### A prescribed in-plane stress for MoSiGe (Cmcm) and the biaxial strain in the (010) plane required to reach it

It is asked at which biaxial strain in the (010) plane the in-plane stress of MoSiGe (Cmcm) reaches -4.122 GPa, within 0.900 GPa. The question is answered by calculations with PET-MAD-S 1.6 in UPET. The settings open to calculation are restricted to -2, -1, +1 and +2 %.

A value of 4.370 GPa results from the first run, at +1 %.

Because the current result is too high and more stretching needs more tensile stress, the search proceeds to -2 %. The value found there is -8.603 GPa.

A straight line drawn through the last two points meets the target at about -1.0 %. The next run is carried out at the nearest available setting, -1 %, with the result -4.347 GPa.

With this result the target of -4.122 GPa is reached within the tolerance, and the search is ended.